Here the task is to pick, out of 11 films that contain tantalum, one whose density of states near the Fermi level is 0.67 states/eV per atom, within 0.02 states/eV per atom. Each candidate is run separately with PBE in the unnamed code.

For each candidate, the mean nearest-neighbour distance is available from earlier calculations:

\begin{tabular}{lrrr}
\hline
candidate & crystal structure & film & mean nearest-neighbour distance (Å) \\
\hline
Ta5W2N7(11-20) & – & 10 Å, W at the surface & 2.162 \\
TaW2(10-10) & CdI2 type & 11.8 Å & 2.667 \\
ScTaCo2(110) & P4/mmm & 6.5 Å & 2.552 \\
Ta5Nb10P6N9(10-10) & – & 7 Å, P at the surface & 2.265 \\
LiZrTa(10-10) & P6\_3/mmc & 8.2 Å & 2.688 \\
TaWSi2Ge2(100) & C2/m & 4.1 Å & 2.563 \\
TaW2N3(11-20) & P-6m2 & 7.3 Å & 2.125 \\
Ta3Nb2Si10(0001) & – & 11 Å, Nb at the surface & 2.585 \\
Ta6C2N(11-20) & P312 & 10.8 Å & 2.120 \\
TaNb2N3(010) & Amm2 & 7.4 Å & 2.148 \\
TaWSi2GeSn(100) & – & 8 Å, Sn at the surface & 2.660 \\
\hline
\end{tabular}

The choice is guided by a trend seen in earlier results for films that contain tantalum: a larger mean nearest-neighbour distance mostly goes with a higher density of states near the Fermi level. The first candidate is Ta3Nb2Si10(0001), and its density of states near the Fermi level comes out as 0.72 states/eV per atom. With the last result too high, ScTaCo2(110) follows (mean nearest-neighbour distance 2.552 Å, which is smaller), and it gives 0.76 states/eV per atom. Here ScTaCo2(110) breaks the rule of thumb, moving away from the target, so more than mean nearest-neighbour distance matters. Since the result is above the target, I picked Ta5Nb10P6N9(10-10), with a smaller mean nearest-neighbour distance of 2.265 Å, and got 0.68 states/eV per atom. Close enough: this is the crystal that was wanted.